At which biaxial strain in the (11-20) plane does the volume per atom of MoTe2 (P6_3/mmc) come to 24.5 Å³, within a tolerance of 0.1 Å³? Calculations with LDA, carried out in CP2K, are used to answer this. Runs were possible at -0.75, 0, +0.75 and +1.5 % only, and the discussion below is confined to these settings.

The search begins at 0 %, where the result is 24.8 Å³. At -0.75 %, the calculation gives 24.5 Å³. This setting was selected because the preceding value was too high and because stretching a crystal usually gives it more volume. This is sufficiently close to the target value of 24.5 Å³, and the search ends here.